Task: among 11 crystals of space group R3m, find one with a bulk modulus of 140.96 GPa (tolerance 4.00 GPa). Method: PET-OMAD-S, in UPET 0.3.1, one candidate per run. Mean nearest-neighbour distance of the candidates, from earlier calculations:

| candidate | mean nearest-neighbour distance (Å) |
|---|---|
| Be2Pb2As3P | 2.38 |
| In4As3P | 2.60 |
| Y2Al2GaN5 | 1.98 |
| Al3In2P5 | 2.41 |
| Ga3In4Sb7 | 2.72 |
| Cd5Te2Se2S | 2.65 |
| Si3Pb2C5 | 1.98 |
| SiSn9 | 2.75 |
| Al5B2Sb2As5 | 2.35 |
| ScAgSeS | 2.64 |
| GeTe | 2.84 |

Trend for crystals of space group R3m from earlier results: larger mean nearest-neighbour distance, mostly lower bulk modulus. The candidates are chosen accordingly.

The first candidate is In4As3P. Its bulk modulus: 55.26 GPa. Since the last result is too low, the next candidate has a smaller mean nearest-neighbour distance: Y2Al2GaN5, at 1.98 Å, giving 141.61 GPa. This meets the target of 140.96 GPa, so the search ends with this crystal.